Search among crystals that contain molybdenum for a given maximum zone-centre phonon frequency without LO shift

Among 12 crystals that contain molybdenum, one with a maximum zone-centre phonon frequency without LO shift of 319.84 cm⁻¹, within 10.00 cm⁻¹, was sought by calculating candidates in sequence with the unnamed plane-wave code and r2SCAN. Earlier calculations provide the following values of the bulk modulus for the candidates.

```
candidate           bulk modulus (GPa)
W5Mo3 (R32)                     296.91
TiCo6Mo (P-6m2)                 265.55
TiNb2MoN4 (P3m1)                321.90
WMoSi2Ge2 (P4/mmm)              203.39
MoO3 (ReO3 type)                231.28
Nb2RuMo (P4/mmm)                238.05
VMo3N4 (P-6m2)                  365.45
TaMo2N3 (P-62m)                 362.17
TiMo2 (CdI2 type)               207.93
TiTaAlMo (P4mm)                 168.02
TaNbMoC2 (R3m)                  284.76
NbMoSiC (P-6m2)                 231.58
```

Earlier results for crystals that contain molybdenum show that those with a higher bulk modulus mostly have a higher maximum zone-centre phonon frequency without LO shift, and I used this to guide the choice.

I began with TaMo2N3, which gave 601.51 cm⁻¹. This is too high, so I turned to a crystal with a lower bulk modulus: NbMoSiC, whose bulk modulus is 231.58 GPa. It gave 583.10 cm⁻¹. As the result was above the target, the next candidate needed a lower bulk modulus. WMoSi2Ge2, with 203.39 GPa, gave 427.88 cm⁻¹. A straight line through the last two results put the target at a bulk modulus of about 183.77 GPa. Of the remaining candidates, TiTaAlMo came nearest (168.02 GPa) and gave 315.48 cm⁻¹. Its value matches the target of 319.84 cm⁻¹ within the tolerance, so this is the crystal I was looking for.